Which of 9 crystals of space group R-3c has an elastic constant C44 of 43.9 GPa, within 1.0 GPa? We calculate the elastic constant C44 for one candidate at a time, with MACE-MPA-0 in MACE. The table shows the volume per atom for each candidate. These values come from earlier calculations.

```
candidate	volume per atom (Å³)
CuBiO3	14.32
ZnSiO3	11.22
ScBS3	19.27
TaCu5	13.09
Zr3C	18.86
ZnSe3C	21.62
Al5Ni	14.74
AlGaSe3	22.67
Sc2O3	11.95
```

Earlier results for crystals of space group R-3c show a pattern. Those with a larger volume per atom mostly have a lower elastic constant C44. We use this to choose the next candidate.

We start with AlGaSe3. The result is 13.5 GPa.

This lies below the target. So we move to a smaller volume per atom. Zr3C has 18.86 Å³ and gives 43.9 GPa.

With this crystal the search is complete.